We look for a crystal among 9 crystals of space group P31m with a minimum direct gap of 1.18 eV. A result within 0.10 eV counts. Each candidate is calculated on its own with LDA in GPAW 26.7.0. The crystal structures were relaxed with r2SCAN before these calculations. For each candidate, the mean atomic mass is known in advance. The values are listed here.

```json
[
  {"candidate": "Al6AsN5", "mean atomic mass (u)": 25.57},
  {"candidate": "Be5CdTe6", "mean atomic mass (u)": 76.92},
  {"candidate": "Al2GaB3N6", "mean atomic mass (u)": 20.01},
  {"candidate": "MgCd5S6", "mean atomic mass (u)": 64.89},
  {"candidate": "ZnBe5Cd3Hg3S12", "mean atomic mass (u)": 59.76},
  {"candidate": "Mg5CdTe6", "mean atomic mass (u)": 83.29},
  {"candidate": "Al5GaN6", "mean atomic mass (u)": 24.06},
  {"candidate": "Zn5CdTe6", "mean atomic mass (u)": 100.41},
  {"candidate": "B6Sb5P", "mean atomic mass (u)": 58.72}
]
```

Among crystals of space group P31m, a higher mean atomic mass mostly goes with a smaller minimum direct gap. This is known from earlier results. It guided my choice. The search begins with Al6AsN5. Its minimum direct gap is 2.87 eV. The value is too high, so the next crystal needs a higher mean atomic mass. We try MgCd5S6 (64.89 u) and get 1.21 eV. The target is met by MgCd5S6, at 1.21 eV. In total we made two runs.